The task was to find, by calculation with PBEsol in Quantum ESPRESSO, the biaxial strain in the (0001) plane at which ZnS (wurtzite) has a mean nearest-neighbour distance of 2.2934 Å within 0.0020 Å. I should say that runs are possible at -3, -2, -1 and 0 % and at nothing in between.

The first setting tried was 0 %, and it gave 2.3170 Å.

Up to now the value is too high. It is known that stretching a crystal usually moves its atoms apart. Following that, the search moves on to -1 %, where the result is 2.3051 Å.

Going by a straight line through the last two points, the target should be reached near -2.0 %. The nearest available setting, -2 %, gave 2.2946 Å.

With 2.2946 Å at -2 %, the target is met. In all, this took three runs.